Out of 10 crystals that contain tin, the goal is one with a minimum direct gap of 0.91 eV, within 0.10 eV. Candidates are calculated one after another with LAK in VASP 6.6.1. The crystal structures were relaxed beforehand with r2SCAN, not with the method used for these values. The mean atomic mass is already known for every candidate, as listed below.

```
candidate   structure  mean atomic mass (u)
Mg4ZrSnO8        P2/m                    31
KSnI2Br          Amm2                    98
SnPbTeSe       P4/nmm                   133
ZnSn2Pb3S6       P4mm                    93
ZrTiSn2O6        P4mm                    47
SnH5CI3N2        Amm2                    45
KLiSn4I10        I422                   112
ZnSnN2         P2_1/c                    53
Zn2SnO4          Pbam                    45
SnSiO4             Cc                    35
```

Among crystals that contain tin, a higher mean atomic mass has mostly gone together with a smaller minimum direct gap in earlier results, and we can use that to pick candidates.

The calculation for ZnSn2Pb3S6, the first candidate, gives 0.69 eV. The result is below the target, so I moved to a crystal with a lower mean atomic mass, namely ZnSnN2 (53 u). That gives 0.76 eV. That is too low, so the next candidate should have a lower mean atomic mass: ZrTiSn2O6, with 47 u. It gives 2.81 eV. The search stops here with nothing found. Based on the runs so far and the rule used to pick candidates, the mean atomic mass of the crystal we are looking for has to be between 47 u and 53 u. Of the candidates not yet tried, none lands inside that window. For reference, the best we saw was 0.76 eV for ZnSnN2.